## Selecting a crystal with a set formation energy from crystals that contain indium

Task: find which of 8 crystals that contain indium has a formation energy of -0.7432 eV/atom, within 0.0300 eV/atom. The formation energy is calculated for one candidate at a time with PET-OMat-S+D3(BJ) in UPET. Candidates and their known mean atomic mass:

```
candidate          mean atomic mass (u)
Al3In2SbAs4 (R3m)                    73
Al2In2AsP3 (Pm)                      56
InBiS3 (R3m)                         84
In2TeS (P3m1)                        97
InCuTe2 (P-4m2)                     108
Ga5InSe6 (Cm)                        78
Sc2AlIn2N5 (R3m)                     42
In3SbAs2 (Cm)                       103
```

Within crystals that contain indium, candidates with a higher mean atomic mass have mostly shown a higher formation energy in earlier results, which directs the selection. Starting with Al3In2SbAs4, the result is -0.2117 eV/atom. Since the value is too high, the next candidate is Sc2AlIn2N5, whose mean atomic mass is lower (42 u). Result: -1.0120 eV/atom. The linear estimate from the last two results is a mean atomic mass of about 52 u. The closest candidate left is Al2In2AsP3, at 56 u, which gives -0.3247 eV/atom. After three runs, the search stops with no crystal found. The results and the guiding rule place the required mean atomic mass between 42 u and 56 u. None of the remaining candidates lies there, and the nearest value obtained is -1.0120 eV/atom, for Sc2AlIn2N5.